### A search among crystals with the rock-salt structure for a chosen density

Of 9 crystals with the rock-salt structure, the aim was to identify one with a density of 5.102 g/cm³, to within 0.200 g/cm³. The density was obtained with HSE06 in VASP 6.6.1, candidate by candidate.

The table below gives the mean atomic mass of every candidate, which was known beforehand.

```
candidate  mean atomic mass (u)
InSb                     118.29
CdSe                      95.69
CsI                      129.91
RbCl                      60.46
InAs                      94.87
PbS                      119.63
BiTe                     168.29
InP                       72.90
KBr                       59.50
```

Previous results for crystals with the rock-salt structure indicated that the mean atomic mass and the density mostly rose together, with a higher mean atomic mass usually meaning a higher density. This informed the selection.

The first candidate was BiTe, whose density came out as 8.494 g/cm³. As the result lay above the target, CdSe was taken next for its lower mean atomic mass of 95.69 u, and it gave 6.846 g/cm³. The result was too high. A candidate with a lower mean atomic mass was therefore chosen, RbCl at 60.46 u, and it gave 2.721 g/cm³. A linear estimate from the last two results put the target near a mean atomic mass of 80.80 u. The closest remaining candidate was InP (72.90 u), which gave 5.870 g/cm³. No candidate was found to meet the requirement. From the computed values and the search rule, the mean atomic mass of the wanted crystal was expected to lie between 60.46 u and 72.90 u. None of the candidates not yet calculated fell there. The best result remained 5.870 g/cm³, obtained for InP, after four runs in total.